Tuning the minimum direct gap of CdPbS2 (P3m1) by pressure

At which pressure does the minimum direct gap of CdPbS2 (P3m1) reach 2.956 eV, within 0.010 eV? GLLB-SC calculations in GPAW 26.7.0 answer this. Structures were relaxed beforehand with r2SCAN. Only 0, 1, 2, 3 and 4 GPa are available as settings for the runs.

A first calculation at 0 GPa yields 3.091 eV. Since the first run, at an extreme setting, came out too high, the search can only move in one direction. 2 GPa is next and yields 3.003 eV.

A straight line through the last two runs reaches the target near 3.1 GPa. The nearest available setting is 3 GPa, which gives 2.957 eV. The result is close enough to 2.956 eV, and the search ends here.